Which of 9 crystals that contain oxygen has a maximum zone-centre phonon frequency without LO shift of 765.45 cm⁻¹, within 20.00 cm⁻¹? We calculate the maximum zone-centre phonon frequency without LO shift one candidate at a time with HSE06 in the unnamed plane-wave code. Below is the volume per atom of each candidate, as obtained in earlier calculations.

| candidate | volume per atom (Å³) |
|---|---|
| BeO (P4_2/mnm) | 7.074 |
| MgSiO3 (Cmcm) | 8.088 |
| MgSc3O (Pm-3m) | 17.931 |
| ZrO2 (P4_2/mnm) | 12.751 |
| MnSnO3 (R-3) | 12.044 |
| La2AlInO6 (R-3) | 12.379 |
| Ca2ScRuO6 (Fm-3m) | 12.189 |
| LuSiO (R-3m) | 16.352 |
| TaNbGa2O8 (P2) | 10.573 |

Among crystals that contain oxygen, a larger volume per atom has mostly gone with a lower maximum zone-centre phonon frequency without LO shift in earlier results, and the search uses this as a guide. The first candidate is LuSiO, and its maximum zone-centre phonon frequency without LO shift comes out as 475.30 cm⁻¹. Since the value is below the target, we turn to TaNbGa2O8, with a smaller volume per atom of 10.573 Å³. It returns 847.30 cm⁻¹. A linear estimate from the last two results gives a volume per atom of about 11.845 Å³. The closest remaining candidate is MnSnO3, at 12.044 Å³, which yields 630.71 cm⁻¹. Status: no match found. The rule guiding the search, together with the results so far, puts the required volume per atom between 10.573 Å³ and 12.044 Å³. None of the candidates not yet computed lies there. Closest result: TaNbGa2O8, with 847.30 cm⁻¹.